Finding a wanted refractive index among crystals that contain oxygen

We search 11 crystals that contain oxygen for one with a refractive index of 1.55, within 0.02. Each candidate is calculated in turn with r2SCAN+D3(BJ)-ATM in the unnamed plane-wave code.

The table below lists the minimum direct gap of each candidate, taken from earlier calculations.

| candidate | structure | minimum direct gap (eV) |
|---|---|---|
| Li2O | antifluorite | 6.35 |
| Sr2HfSiO6 | Fm-3m | 4.93 |
| ZnCdC2O6 | R-3 | 4.79 |
| Sr2HfSnO6 | Fm-3m | 4.93 |
| Hf2SiSnO8 | I-4m2 | 4.23 |
| SrO | rock salt | 3.87 |
| SiO2 | P3_221 | 6.94 |
| ZnSnO3 | R3c | 2.05 |
| TiSnO4 | I-4m2 | 3.15 |
| ZrTiO4 | I-4m2 | 2.94 |
| YV2GaO8 | I-4 | 2.28 |

In earlier results for crystals that contain oxygen, a larger minimum direct gap usually came with a lower refractive index. The search makes use of this. The first candidate is YV2GaO8, and its refractive index comes out as 2.32. The result is above the target. Next is SiO2, with a larger minimum direct gap of 6.94 eV, which gives 1.55. This is the crystal we were after, which ends the search after two runs.